The question now is at which biaxial strain in its plane the ionisation energy of Bi4Te3Se3 (single layer) reaches 5.34 eV, to within 0.01 eV. I answer it with RPBE calculations in PySCF. The crystal structures had been relaxed beforehand with a different method, PBE. Runs are possible at 0, +0.75, +1.5 and +2.25 %, and at no other settings.

The first run, at 0 %, gives 5.30 eV. My first run used a setting at one end of the range, and the value came out too low. That leaves settings on one side only, so I try +1.5 % next, which gives 5.37 eV. If the value changed linearly, the target would be reached at about +0.86 %. The closest available setting is +0.75 %. It gives 5.34 eV. This is near enough to 5.34 eV, and the search is finished.